The question here is which biaxial strain in the (0001) plane brings the band gap of Sc2CS (P3m1) to 1.281 eV, within 0.008 eV. We answer it with PBE calculations in Quantum ESPRESSO. Results can be obtained for -2.25, -1.5, -0.75 and 0 % and nothing in between.

At 0 %, the first calculation comes out at 1.296 eV. The opening run sat at one end of the range of settings, and its value was too high. With only one direction left to explore, we move to -1.5 %, which produces 1.208 eV. Since the runs at -1.5 % and 0 % bracket the target, we try -0.75 %, which lies between them, and get 1.257 eV. Neither -0.75 % nor 0 % works. These neighbouring settings give results on either side of the target of 1.281 eV, but both fall outside the tolerance. The best we can do is 0 %, which gives 1.296 eV, while a straight line between the two results crosses the target at about -0.29 %.

The table below lists every run described above, in the order in which they were made.

| strain (%) | band gap (eV) |
|---|---|
| 0 | 1.296 |
| -1.5 | 1.208 |
| -0.75 | 1.257 |